**Screening crystals that contain sulfur by effective electron mass**

Among 14 crystals that contain sulfur, we look for one with an effective electron mass of 0.612 mₑ, to within 0.020 mₑ. Candidates are calculated one after another with LDA in SIESTA 5.4.2. The crystal structures had been relaxed with r2SCAN+D3(BJ) before these calculations. Previous calculations supply the minimum direct gap for all candidates. They are collected in the following table.

```
candidate          minimum direct gap (eV)
In2SeS (R3m)                         0.413
Mo4Te6SeS (Pm)                       0.639
PtSn2S6 (C2/m)                       1.421
Sb4Se3S3 (Pmn2_1)                    1.002
Ga7InSe7S (P3m1)                     0.740
Sb4Se3S3 (Pm)                        0.922
GaInSeS (R3m)                        0.671
HgH3CSO3 (C2/c)                      3.164
BiSBr (Pnma)                         1.814
PtSn2Se2S4 (C2/m)                    1.058
Al4Se3S (P3m1)                       2.029
W4Se7S (R3m)                         1.510
ZrPtS4 (P2/m)                        0.772
CdSe4S (Pmn2_1)                      0.561
```

For crystals that contain sulfur, earlier results link minimum direct gap and effective electron mass: where the minimum direct gap is larger, the effective electron mass is mostly larger. This trend guides the choice. The first candidate is PtSn2S6, with an effective electron mass of 0.434 mₑ. Too low, so we move to a larger minimum direct gap. For Al4Se3S, with 2.029 eV, the result is 0.612 mₑ. That meets the tolerance. The search ends here after two runs.